Here is our question. At which biaxial strain in the (001) plane does the density of MgGeN2 (Pna2_1) reach 4.41 g/cm³, within 0.01 g/cm³? We answer it with PBEsol+D3 calculations in SIESTA 5.4.2. Only the following settings can be chosen for a run: -2.25, -1.5, -0.75 and 0 %.

The first run is at 0 %. It gives 4.37 g/cm³.
The current value is too low. Here the physics helps, since stretching a crystal usually lowers its density. The next setting is therefore −0.75 %. It gives 4.41 g/cm³.
This result is within the tolerance. No more runs are needed.